## Finding the biaxial strain in the (0001) plane at which WSeS (P-6m2) reaches a wanted mean nearest-neighbour distance

At which biaxial strain in the (0001) plane does the mean nearest-neighbour distance of WSeS (P-6m2) reach 2.4770 Å, within 0.0008 Å? We answer this with PBE+D3(BJ) calculations in the unnamed plane-wave code. Runs can be performed at 0, +0.8, +1.6 and +2.4 %, but not at any intermediate setting.

We start at 0 %, which gives 2.4617 Å.
The value we have is too low, and stretching a crystal usually moves its atoms apart. This places the next run at +1.6 %, which returns 2.4718 Å.
Drawing a straight line through the latest two points puts the target near +2.42 %. At +2.4 %, the closest setting, the result is 2.4771 Å.
This matches the target of 2.4770 Å within the tolerance, so the search ends.